Search among crystals that contain aluminium for a target effective hole mass

Among 10 crystals that contain aluminium, a crystal with an effective hole mass of 0.18 mₑ, within 0.03 mₑ, is sought. Calculations with r2SCAN+D3(BJ) in the unnamed code are carried out for one candidate after another. For each candidate, the minimum direct gap had already been calculated. These values are collected in the table below.

| candidate | structure | minimum direct gap (eV) |
|---|---|---|
| Al2Se5 | C2/m | 1.77 |
| Al7As6P | R3 | 2.35 |
| Al4TeSeS2 | P3m1 | 1.76 |
| AlGa3InAs5 | R3m | 0.60 |
| AlGa2In3Sb6 | C2 | 0.42 |
| Al3Ga2As5 | R3m | 1.56 |
| AlIn3N4 | Pm | 0.76 |
| Hf2AlPt2Sb | I-42d | 1.17 |
| ZnAl2SiO6 | I4/m | 2.67 |
| AlGa2In3N6 | Cm | 1.09 |

The choice was guided by earlier results for crystals that contain aluminium, in which the effective hole mass is mostly larger where the minimum direct gap is larger. First, AlGa2In3N6 is calculated, giving an effective hole mass of 0.37 mₑ. With the result too high, AlIn3N4 is taken next, as its minimum direct gap of 0.76 eV is smaller. It gives 0.29 mₑ. Since the value is too high, a candidate with a smaller minimum direct gap is chosen. AlGa3InAs5 (0.60 eV) gives 0.16 mₑ. The target of 0.18 mₑ is matched within the tolerance by this crystal, and the search was closed after three runs.